Here we look for a crystal with a bulk modulus of 46.2 GPa, within 2.0 GPa, among 8 crystals of space group P4/mmm that contain selenium. One candidate at a time is calculated with MACE-MPA-0 using MACE 0.3.16. From earlier calculations we already know the mean nearest-neighbour distance of each candidate. The table lists them.

\begin{tabular}{lr}
\hline
candidate & mean nearest-neighbour distance (Å) \\
\hline
InPbSe2 & 3.04 \\
WSeO6 & 1.87 \\
GeSnSeS & 2.85 \\
SrNbSeO2 & 2.34 \\
Mn2TeSe & 2.80 \\
Ge4Te3Se & 2.92 \\
Mg2CdSnSe4 & 2.82 \\
BaSnSeO2 & 2.47 \\
\hline
\end{tabular}

Since earlier results for crystals of space group P4/mmm that contain selenium show that a larger mean nearest-neighbour distance mostly comes with a lower bulk modulus, the mean nearest-neighbour distance gives us a hint about where to look.

As a first try, Ge4Te3Se gives 51.7 GPa. The value lies above the target. A crystal with a larger mean nearest-neighbour distance is therefore next: InPbSe2, whose mean nearest-neighbour distance is 3.04 Å. It gives 46.5 GPa. This is the crystal we were looking for, so the search is finished.